We now ask which of 13 crystals of three elements has a density of 3.17 g/cm³, within 0.20 g/cm³, calculating the density for one candidate at a time with PBE in VASP 6.6.1. As a guide, the following table gives the known mean atomic mass of each candidate.

| candidate | structure | mean atomic mass (u) |
|---|---|---|
| Al4GaRu2 | I4/mmm | 54.26 |
| Na3VS | Pm-3m | 30.39 |
| SrTiC | P-6m2 | 49.17 |
| Tm3BF | Pmm2 | 107.32 |
| Al3BAs4 | P-4m2 | 48.93 |
| BaCd3Se4 | Im-3m | 98.81 |
| ScAl2P3 | P4/mmm | 31.97 |
| Ge2SbO3 | P4/mmm | 52.50 |
| Ru2SiGe3 | P6/mmm | 74.69 |
| CaPb2F6 | C2/m | 63.16 |
| NbB2P3 | P6/mmm | 34.57 |
| ZrMoGe4 | P-6m2 | 79.62 |
| SnPb2O3 | Pm | 96.85 |

Earlier results for crystals of three elements show that those with a higher mean atomic mass mostly have a higher density, and this guides our choice among the candidates. Our first choice is BaCd3Se4, for which we obtain 6.36 g/cm³. This is too high, so a crystal with a lower mean atomic mass is chosen next: Al4GaRu2, with a mean atomic mass of 54.26 u. It gives 5.67 g/cm³. Since the result is too high, Na3VS comes next. Its mean atomic mass of 30.39 u is lower. The calculation gives 1.45 g/cm³. A linear estimate from the last two results places the target near a mean atomic mass of 40.12 u. Among those left, NbB2P3 comes closest with 34.57 u, and the calculation gives 4.89 g/cm³. As the last result is too high, we pick ScAl2P3, whose mean atomic mass of 31.97 u is lower, and find 3.13 g/cm³. With this result inside the tolerance, we have found the crystal we were looking for.